The question here is at which strain along [010] under uniaxial stress the density of Al2In2P3N (Pmm2) reaches 4.102 g/cm³, within 0.005 g/cm³. We answer it with PET-OMAD-S calculations in UPET. Runs can only be done at the following settings: -3, -1.5, 0, +1.5 and +3 %.

We start at 0 % and get 4.092 g/cm³.

Running -3 % next gives 4.145 g/cm³. The choice of side comes from the fact that stretching a crystal usually lowers its density, and the value before it was too low.

Since the target falls between -3 % and 0 %, the next run is at -1.5 %, in between. The result is 4.118 g/cm³.

No setting hits the target here. -1.5 % and 0 % sit next to each other and their results bracket 4.102 g/cm³, yet both miss the tolerance. The nearest one is 0 %, at 4.092 g/cm³, and interpolating linearly between them puts the target at roughly -0.6 %.